The task is to find which of 10 films that contain indium has an electron affinity of 4.52 eV, within 0.03 eV. Single-candidate runs with PBEsol in the unnamed code are used.

For each candidate, the band gap from earlier calculations is as follows.

| candidate | crystal structure | film | band gap (eV) |
|---|---|---|---|
| AlInCO(11-20) | P3m1 | 8.7 Å | 0.146 |
| Ga4InAs5(11-20) | R3m | 4.1 Å | 1.511 |
| Ga2InSb2As(11-20) | P3m1 | 4.3 Å | 1.159 |
| In2SbAs(110) | I-42d | 11.2 Å | 0.616 |
| Al2Ga2InSb5(11-20) | R3m | 8.8 Å | 0.630 |
| InCu3O2(0001) | R-3m | 6.5 Å | 0.870 |
| MgGaInO4(11-20) | R3m | 8.4 Å | 1.823 |
| ScZnInO4(11-20) | R3m | 5.1 Å | 1.749 |
| In2BAs3(100) | Imm2 | 9.8 Å | 0.691 |
| In5Sb2P3(11-20) | R3m | 4.3 Å | 1.428 |

Among films that contain indium, a larger band gap mostly goes with a smaller electron affinity, according to earlier results. The choice of the next candidate follows this trend.

The first candidate is InCu3O2(0001). Its electron affinity comes out as 3.89 eV. The value is below the target. The next candidate, AlInCO(11-20), has a smaller band gap (0.146 eV) and gives 4.71 eV. This is too high, so a crystal with a larger band gap is next: In2SbAs(110), with a band gap of 0.616 eV. It gives 4.09 eV. Search ended without a match. From the results obtained and the search rule, the wanted crystal should have a band gap between 0.146 eV and 0.616 eV. No untried candidate falls in this interval. Closest result: AlInCO(11-20), with 4.71 eV.